The question is which strain along [1-100] under uniaxial stress brings the volume per atom of HfVCN (R3m) to 10.49 Å³, within 0.01 Å³. Calculations with r2SCAN in VASP answer it. The available settings are -1.5, -0.75, 0, +0.75 and +1.5 %. No others can be run.

The first run, at 0 %, gives 10.40 Å³.

So far the result is too low. Since stretching a crystal usually gives it more volume, the next setting is +1.5 %. It gave 10.49 Å³.

This is close enough to 10.49 Å³. The search is complete.